Using MACE-MPA-0 in MACE, we went through 10 crystals that contain barium one candidate at a time, looking for one with a density of 6.6 g/cm³, within 0.1 g/cm³.

For guidance we list the known mean atomic mass of each candidate:

```
candidate           mean atomic mass (u)
Ba2NdIn (Heusler)                  133.4
BaTiTe3 (P6_3/mmc)                 113.6
Ba2FeSnO6 (P4/mmm)                  54.5
Ba2SrTi3O9 (Cmm2)                   43.3
Ba2H3S6N (P-62m)                    40.3
BaCaF4 (P4/mmm)                     42.2
Ba2CaB2O6 (C2/m)                    39.3
BaSrNb2O6 (Fm-3m)                   50.7
BaSrCd4As4 (P-3m1)                  97.4
BaMgZrHfO6 (I-4)                    52.7
```

Earlier work on crystals that contain barium shows that their mean atomic mass and density mostly rise together: a higher mean atomic mass tends to mean a higher density. This informs our choice.

We begin with BaSrNb2O6, whose density comes out at 6.0 g/cm³. To bring the result up, we pick a crystal with a higher mean atomic mass, namely BaMgZrHfO6 (52.7 u), and obtain 6.4 g/cm³. The value lies below the target, so we move to Ba2FeSnO6, whose higher mean atomic mass of 54.5 u should help. It gives 6.5 g/cm³. That result lies within the tolerance, which makes this crystal the one sought. The search took three runs in total.